Which of 12 crystals that contain caesium has a band gap of 6.686 eV, within 0.300 eV? The band gap is calculated for one candidate at a time, with G0W0@PBEsol in VASP. The calculations use structures that had previously been relaxed with PBEsol.

The candidates and their known mean atomic mass are as follows.

| candidate | structure | mean atomic mass (u) |
|---|---|---|
| CsI | rock salt | 129.9 |
| Cs2Ge2I3Br3 | Cm | 103.1 |
| CsKSnCl6 | F-43m | 55.9 |
| Cs2CdPbF6 | Fm-3m | 69.9 |
| Cs2TeCl6 | Fm-3m | 67.3 |
| Cs2SiF6 | Fm-3m | 45.3 |
| CsMgF3 | cubic perovskite | 42.8 |
| CsRbO | half-Heusler | 78.1 |
| Cs2TiCl6 | Fm-3m | 58.5 |
| CsRbSnBr6 | F-43m | 90.7 |
| Cs2PdPt2S4 | C2/m | 99.0 |
| CsKPtF6 | F-43m | 53.5 |

For crystals that contain caesium, earlier results indicate that a higher mean atomic mass mostly goes with a smaller band gap, and the choice of candidates is guided by this. The search opens with CsKSnCl6. Its band gap is 4.995 eV. The value is below the target, which points to a lower mean atomic mass. Accordingly, Cs2SiF6 (mean atomic mass 45.3 u) is calculated and gives 11.066 eV. A straight line through the last two results puts the target at a mean atomic mass of about 52.9 u. Of the remaining candidates, CsKPtF6 comes nearest (53.5 u), and it gives 6.875 eV. With this value the target of 6.686 eV is met within the tolerance, and this crystal is taken as the one sought.